This entry records a search for the pressure that brings the lattice parameter c of Sb2S (Cmce) to 10.8462 Å, with a tolerance of 0.0200 Å. Each run uses PBEsol in VASP 6.6.1. Calculations are available only at 0, 2, 4 and 6 GPa.

The first run, at 0 GPa, gives 11.2706 Å. At this stage the result is too high. It is known that pressure usually shortens the lattice parameters, so the search moved to 2 GPa, which gave 11.0634 Å. A linear estimate from the last two runs puts the target at roughly 4.1 GPa. The closest setting available is 4 GPa, and it gives 10.9326 Å. On a linear estimate from the two latest runs, the target lies near 5.3 GPa. The nearest setting is 6 GPa, giving 10.8429 Å. As this is within the tolerance around the target, the search ends.

Each calculation mentioned above appears in the following table, ordered as it was run.

```
pressure (GPa)    c (Å)
0               11.2706
2               11.0634
4               10.9326
6               10.8429
```